Which of 14 crystals that contain tantalum has a formation energy of −1.89 eV/atom, within 0.09 eV/atom? The formation energy is calculated with PBE in SIESTA, one candidate at a time. The table below gives the known mean atomic mass of each candidate.

\begin{tabular}{lrr}
\hline
candidate & structure & mean atomic mass (u) \\
\hline
TaNb2WC4 & R3m & 74.83 \\
K2TaNbO6 & Fm-3m & 44.80 \\
TaNbP2 & Cm & 83.95 \\
TaAs2 & C2/m & 110.26 \\
Ti2TaNbAl8Ni4 & Fmm2 & 51.26 \\
YScTa2O8 & I-4 & 51.98 \\
TiTaAl4 & Imma & 56.12 \\
Ta3NbAs4O20 & Pm & 44.84 \\
TaSbO5 & I4mm & 54.67 \\
TaW7 & Im-3m & 183.48 \\
Ti2TaNbRu4 & P4/mmm & 96.73 \\
TaWCO & P3m1 & 98.20 \\
TiTaAlC & R3m & 66.95 \\
ZrTaN2 & P-6m2 & 75.05 \\
\hline
\end{tabular}

Earlier work on crystals that contain tantalum shows a trend. A higher mean atomic mass mostly comes with a higher formation energy. The next candidate is chosen with this in mind.

For TiTaAl4, the first candidate, the formation energy is −0.33 eV/atom. The result is too high. We turn to a lower mean atomic mass and choose Ta3NbAs4O20 (44.84 u). It yields −1.84 eV/atom. This meets the target of −1.89 eV/atom, so the search ends here.